# Biaxial strain in the (001) plane and the in-plane stress of InAg5SnSb (Pmm2): locating a target value

We want the in-plane stress of InAg5SnSb (Pmm2) to be −0.542 GPa, within 0.200 GPa. The question is which biaxial strain in the (001) plane gives this. Calculations with PET-OMAD-S in UPET answer it. Calculations are available only at -3, -1.5, +1.5 and +3 %.

We start at +3 %. The result is 1.788 GPa.

The value so far is too high. We know that more stretching needs more tensile stress. So the next setting is −1.5 %, on the side this points to. It gives −0.599 GPa.

This meets the target of −0.542 GPa within the tolerance. The search took two runs.